At what biaxial strain in the (001) plane does the volume per atom of WMo3N2 (Imm2) come to 11.778 Å³, within a tolerance of 0.010 Å³? This is settled by calculations at the PBEsol level in VASP. Calculations are, however, available only at -1.5, 0, +1.5 and +3 %, so the answer must be drawn from these settings alone.

The first run, at 0 %, gives 11.908 Å³. It is known that stretching a crystal usually gives it more volume. As the result obtained so far is too high, the search moves accordingly to -1.5 %, where the value is 11.784 Å³. As this is within the tolerance of the target, the search is complete, having required two runs in all.